**Finding the biaxial strain in the (0001) plane that gives FeRuBi2O6 (R3) the wanted strain normal to the plane**

At what biaxial strain in the (0001) plane does FeRuBi2O6 (R3) reach a strain normal to the plane of -2.432 %, within 0.200 %? To find out, I run calculations with PBE in VASP 6.6.1. Runs are possible only at the following settings: -1.6, -0.8, +0.8 and +1.6 %.

At -1.6 % the result is 2.531 %. The value so far is too high. Since a crystal that is stretched in a plane usually gets thinner across it, the next run moves to +0.8 %, which gives -1.196 %. From the last two runs, a linear estimate gives +1.60 %. The closest setting available is +1.6 %, and it gives -2.387 %. The result is within the tolerance, so no further runs are needed. The search took three runs in total.